# Setting the share of In replaced by Al to reach a wanted volume per atom for AgInTe2 (I-42d)

We want the share of In replaced by Al that brings the volume per atom of AgInTe2 (I-42d) to 32.3 Å³, with a tolerance of 0.2 Å³. To find it, we run calculations with PET-OMat-S in UPET 0.3.1 at several settings. For this exercise, a calculation can be done at 0, 25, 50, 75 and 100 %, but not in between or beyond these values.

The first run, at 25 %, gives 34.1 Å³. That is too high. From one run we cannot tell which way to go, so we try 0 % next. It gives 35.1 Å³. The last two runs define a straight line that meets the target at around 70 %. At 75 %, the closest setting, we get 32.3 Å³. That is within the tolerance of the target, so no further runs are needed.